The question here is at which share of Hf replaced by Zr the formation energy of Hf4Nb2C3N3 (Pm) reaches -1.3721 eV/atom, within 0.0020 eV/atom. Calculations with PBEsol in VASP are used to answer it. Only the settings 0, 25, 50, 75 and 100 % were available for the runs.

Starting at 100 %, the calculation gives -1.3566 eV/atom. A value that is too high at an end of the range leaves just one direction to go. So the search moves to 75 %. This run gives -1.3668 eV/atom. Moving on in the same direction, the next run is at 50 % and gives -1.3754 eV/atom. No setting reaches the target. The neighbouring settings 50 % and 75 % give results on either side of -1.3721 eV/atom, but neither lies within the tolerance. The closer of the two is 50 %, with -1.3754 eV/atom. A straight line between the two results reaches the target at about 60 %.

All of the runs described so far are summarised below, in the sequence in which they were performed.

| share replaced (%) | formation energy (eV/atom) |
|---|---|
| 100 | -1.3566 |
| 75 | -1.3668 |
| 50 | -1.3754 |